# Setting pressure so that HfWSe5 (I4mm) has the wanted mean nearest-neighbour distance

PBE calculations in GPAW 26.7.0 are used to find the pressure at which HfWSe5 (I4mm) has a mean nearest-neighbour distance of 2.4040 Å, to within 0.0020 Å. The available settings are 0, 1, 2 and 3 GPa, and no runs can be made at other values.

The first run, at 3 GPa, gives 2.3795 Å.

Current value: too low. It is known that pressure usually brings the atoms closer together. This points to 1 GPa as the next setting, and it gives 2.4050 Å.

That is near enough to 2.4040 Å, so the search ends after two runs.